# Films with (010) faces: search for a set electron affinity

The aim was to find which of 12 films with (010) faces had an electron affinity of 4.096 eV, within 0.090 eV. The electron affinity was calculated with PBE in Quantum ESPRESSO, one candidate at a time.

The following table gives the band gap of the candidates, as found in earlier calculations.

| candidate | crystal structure | film | band gap (eV) |
|---|---|---|---|
| Zn3TeSeS(010) | Cm | 8.2 Å | 1.973 |
| Cd3TeSeS(010) | Cm | 8.8 Å | 1.437 |
| AlGaCu2O4(010) | C2/m | 4.4 Å | 0.787 |
| Ti2SiTe6(010) | C2/m | 7.3 Å | 0.445 |
| ZrGeO4(010) | P2_1/m | 3.7 Å | 3.776 |
| Al2Ga4Sb4AsP(010) | – | 9 Å, P at the surface | 0.655 |
| ScAl2GaN4(010) | Cm | 6.5 Å | 2.323 |
| CuTe2Br(010) | P2_1/c | 9.6 Å | 0.226 |
| Y2ScNbO7(010) | Cm | 14.4 Å | 3.676 |
| AlIn3P4(010) | Cm | 10.3 Å | 1.170 |
| CuSbSe2(010) | Pnma | 6.1 Å | 0.760 |
| Ga2InN3(010) | Imm2 | 10.0 Å | 0.884 |

The choice of candidates followed earlier results for films with (010) faces, in which a larger band gap mostly came with a smaller electron affinity.

1. First, ZrGeO4(010) was calculated, giving 3.874 eV.
2. The result fell short of the target, and Y2ScNbO7(010), whose band gap was 3.676 eV, was chosen for its smaller band gap. It gave 1.786 eV.
3. Contrary to the rule of thumb, Y2ScNbO7(010) gave a result further from the target. The band gap evidently did not decide everything, and the search continued. Since the value was below the target, the search moved to a smaller band gap with Al2Ga4Sb4AsP(010), at 0.655 eV, which gave 4.037 eV.

With this result, the crystal that had been sought was found after three runs.